Tuning the minimum direct gap of Cu2WSe2S2 (single layer) by biaxial strain in its plane

This section determines, by PBE calculations in GPAW, the biaxial strain in its plane for which the minimum direct gap of Cu2WSe2S2 (single layer) is 1.67 eV, within 0.01 eV. Results may be obtained at -1.6, -0.8, 0, +0.8 and +1.6 %, but not at intermediate or other settings.

At −0.8 %, the first run yields 1.70 eV. This value is too high, and a single run does not show which way to go. A second run is therefore made at +0.8 %, giving 1.74 eV. The straight line through the two most recent points crosses the target at about −2.00 %. A run at −1.6 %, the nearest available setting, gives 1.67 eV. This satisfies the tolerance. In total the search comprised three runs.